This search covers 11 crystals of space group P2/c that contain oxygen. It looks for a minimum direct gap of 4.6 eV, within 0.1 eV. Each run is an r2SCAN calculation in VASP for a single candidate. Each crystal structure was first relaxed with PBE. The present values were calculated afterwards. The mean atomic mass is available for all candidates. The table shows it.

| candidate | mean atomic mass (u) |
|---|---|
| YTaO4 | 56 |
| YNbO4 | 41 |
| TaInO4 | 60 |
| GeSnO4 | 43 |
| LuNbO4 | 55 |
| ScTaO4 | 48 |
| TaAlO4 | 45 |
| LuTaO4 | 70 |
| LaNbO4 | 49 |
| LaTaO4 | 64 |
| ZnWO4 | 52 |

For crystals of space group P2/c that contain oxygen, earlier results link the mean atomic mass to the minimum direct gap. A higher mean atomic mass mostly means a larger minimum direct gap. Candidates are chosen accordingly. Run 1: YNbO4. Result: 4.1 eV. Too low. The next pick is TaAlO4, whose mean atomic mass is higher, at 45 u. It gives 4.3 eV. By a straight line through the last two points, the target needs a mean atomic mass of about 51 u. Of the remaining crystals, ZnWO4 is closest with 52 u. It yields 3.1 eV. ZnWO4 did not bring the result closer. The mean atomic mass is only a rough guide. Since the value is too low, LuTaO4 follows. Its mean atomic mass of 70 u is higher. The calculation gives 5.0 eV. A straight line through the last two results puts the target at a mean atomic mass of about 66 u. Among those left, LaTaO4 comes nearest, at 64 u. It gives 4.6 eV. The tolerance is met. This crystal is the result of the search.